**Finding the biaxial strain in its plane at which GaSb3Te2Se4 (single layer) reaches a target mean nearest-neighbour distance**

At which biaxial strain in its plane does the mean nearest-neighbour distance of GaSb3Te2Se4 (single layer) reach 2.674 Å, within 0.001 Å? We answer this with PBE calculations in the unnamed code. Only a fixed set of settings can be used. These are -0.5, 0, +0.5 and +1 %.

We begin with 0 % and obtain 2.681 Å. From physics we know that stretching a crystal usually moves its atoms apart. The current value is too high, so we move to -0.5 %. The result is 2.674 Å. This is close enough to 2.674 Å. The search ends after two runs.